Mean nearest-neighbour distance of Ga4SnO8 (C2/m) as a function of biaxial strain in the (100) plane

The runs below seek the biaxial strain in the (100) plane at which Ga4SnO8 (C2/m) has a mean nearest-neighbour distance of 1.917 Å, within 0.002 Å. All of them were carried out with PBE in VASP 6.6.1. Because runs are possible only at 0, +1.5, +3 and +4.5 %, any setting outside this list lies beyond what the data set can address.

The first run, at 0 %, gives 1.913 Å. The value so far was too low, and since stretching a crystal usually moves its atoms apart, the search moved to +1.5 %, which gave 1.924 Å. Between the neighbouring settings 0 % and +1.5 % the result passes the target of 1.917 Å, but neither of them lands within the tolerance, and no setting satisfies the search. The nearest result belongs to 0 %, with 1.913 Å. Interpolating linearly between the two gives an estimate of about +0.5 %.